Search over the pressure for a specified mean nearest-neighbour distance in B2CS (R3m)

At what pressure does the mean nearest-neighbour distance of B2CS (R3m) reach 1.6852 Å, to within 0.0005 Å? This is answered with a series of LDA calculations in SIESTA 5.4.2. The workflow supports runs at the following settings only: 0, 1.5, 3 and 4.5 GPa.

At 1.5 GPa, the initial run yields 1.6822 Å.

At this point the result is too low. It is known that pressure usually brings the atoms closer together, so the search moves to 0 GPa, obtaining 1.6855 Å.

That is within the tolerance of the target value, and no further runs are needed.

By interpolation, the setting giving exactly 1.6852 Å is about 0.14 GPa.